Our task is to find the pressure that brings the volume per atom of YTaO4 (P-4m2) to 11.07 Å³, within 0.02 Å³. Each trial is a calculation with PBEsol, run in VASP. The choice is restricted. Runs are possible at 0, 1.5, 3, 4.5 and 6 GPa, and not at values in between.

We start at 1.5 GPa. The result is 11.16 Å³.

Here the result is too high. Since pressure lowers the volume per atom, we can tell where to look rather than guess. The next run uses 4.5 GPa, and it yields 10.99 Å³.

The last two runs define a straight line. It meets the target at about 3.1 GPa, so we take the nearest setting, 3 GPa. The result is 11.07 Å³.

This is within the tolerance of the target, so the search ends after three runs.

The following table sums up the runs. They are listed in the same order as they were performed.

```
pressure (GPa)  volume per atom (Å³)
1.5                            11.16
4.5                            10.99
3                              11.07
```